Target: a minimum direct gap of 2.38 eV for Be3Cd3SeS5 (P3m1), with a tolerance of 0.02 eV. The setting to vary is the strain along [0001] under uniaxial stress, and the calculations use HSE06@PBE in GPAW. The crystal structures had been relaxed with r2SCAN before these calculations. We can only run the calculations at -1, 0, +1 and +2 %.

First setting: -1 %. Result: 2.72 eV. The value from the first run, made at the extreme setting, is too high. With only one direction left, we take 0 % next. The result is 2.60 eV. The linear estimate from the last two runs puts the target near +1.8 %. We run at +2 %, the closest setting available, and get 2.37 eV. This is within the tolerance, so the search ends here.